PBE calculations in VASP, one candidate at a time, seek a surface energy of 0.963 J/m² (within 0.020 J/m²) among 14 films that contain antimony.

Earlier calculations give the following values of mean nearest-neighbour distance for the candidates:

\begin{tabular}{lrrr}
\hline
candidate & crystal structure & film & mean nearest-neighbour distance (Å) \\
\hline
GeSb2Te4(10-11) & R-3m & 11.2 Å & 2.8816 \\
In3SbAs2(100) & Imm2 & 8.9 Å & 2.6974 \\
Al3Ga2Sb5(11-20) & R3m & 4.4 Å & 2.6447 \\
BiSb(11-20) & R3m & 6.7 Å & 2.8805 \\
GaIn4Sb5(010) & Cm & 4.6 Å & 2.7630 \\
Al2SbAs(100) & P-4m2 & 10.6 Å & 2.5517 \\
PdSbTe(001) & P2\_13 & 13.3 Å & 2.7009 \\
PtSb2(10-10) & P-3m1 & 10.4 Å & 2.6520 \\
InNi4Sb(11-20) & P-6m2 & 4.3 Å & 2.5300 \\
Al2In3SbAs4(11-20) & R3m & 6.5 Å & 2.5801 \\
Ga3Sb2P(100) & I-4m2 & 6.3 Å & 2.5372 \\
Al3Ga2InSb6(100) & C2 & 13.3 Å & 2.6979 \\
AlGa2Sb3(100) & Imm2 & 6.6 Å & 2.6879 \\
BiSb3Te5Se(010) & Cm & 4.3 Å & 2.7584 \\
\hline
\end{tabular}

For films that contain antimony, earlier results link a larger mean nearest-neighbour distance mostly to a lower surface energy. The search uses this to choose candidates.

Starting with PtSb2(10-10) gives 0.626 J/m².

To bring the value up, Ga3Sb2P(100) with a smaller mean nearest-neighbour distance (2.5372 Å) is calculated next: 0.510 J/m².

Ga3Sb2P(100) moved the result away from the target, so the mean nearest-neighbour distance is not the only factor. The search continues. To bring the value up, InNi4Sb(11-20) with a smaller mean nearest-neighbour distance (2.5300 Å) is calculated next: 0.954 J/m².

With the result inside the tolerance of the target, this crystal is the one sought. The search took three runs.